Finding the pressure that gives RuS2 (Pa-3) a chosen minimum optical phonon frequency

For RuS2 (Pa-3), the task is to find the pressure at which the minimum optical phonon frequency equals 188.7 cm⁻¹ to within 0.5 cm⁻¹. The runs below are PBEsol calculations done in SIESTA. Calculations are available at 0, 3, 6 and 9 GPa and at no other settings.

At 0 GPa, the first run gives a value of 177.7 cm⁻¹. The first run was made at an extreme setting, and the result was below the target. This leaves settings on one side only. We therefore try 6 GPa next and obtain 185.4 cm⁻¹.

Following a straight line through the last two points, the target should lie near 8.6 GPa. So the next run is at 9 GPa, the closest setting, and gives 188.5 cm⁻¹. This is within the tolerance, so the search ends after three runs.

The following table shows each of the runs described above, in chronological order.

| pressure (GPa) | min. optical phonon at Γ (cm⁻¹) |
|---|---|
| 0 | 177.7 |
| 6 | 185.4 |
| 9 | 188.5 |